Finding the pressure that gives SiO2 (P6_222) a target minimum direct gap

Here we search for the pressure that brings the minimum direct gap of SiO2 (P6_222) to 5.676 eV within 0.010 eV, using PBE in Quantum ESPRESSO. The available settings are 0, 2, 4 and 6 GPa, and no others can be used for a run.

We start at 4 GPa and obtain 5.757 eV. The value is above the target, but one run does not show the direction. So we try 0 GPa, which gives 5.641 eV.

Fitting a straight line through the last two results gives about 1.2 GPa. The next run is at 2 GPa, as close as we can get, and it gives 5.705 eV. Here the search ends without a match. The results for 0 GPa and 2 GPa lie on either side of 5.676 eV, and both are outside the tolerance. The better of the two is 2 GPa, at 5.705 eV. Linear interpolation puts the target at about 1.1 GPa.